# The biaxial strain in the (001) plane required for a given density of YSc2InN4 (P2/m)

The density of YSc2InN4 (P2/m) depends on the biaxial strain in the (001) plane. The setting at which it reaches 5.821 g/cm³, within 0.010 g/cm³, is located here by calculations with PBEsol in VASP. The available settings are restricted to 0, +0.75, +1.5 and +2.25 %, and no intermediate values can be computed.

The first run, at +1.5 %, gives 5.760 g/cm³.

The next run uses 0 % and gives 5.890 g/cm³. This setting was chosen because the value so far was too low, and stretching a crystal usually lowers its density.

On a linear estimate from the preceding two runs, the target should be met near +0.80 %. The next run is at +0.75 %, the nearest setting available, and gives 5.824 g/cm³.

The deviation from the target is within the tolerance, and the search ends here.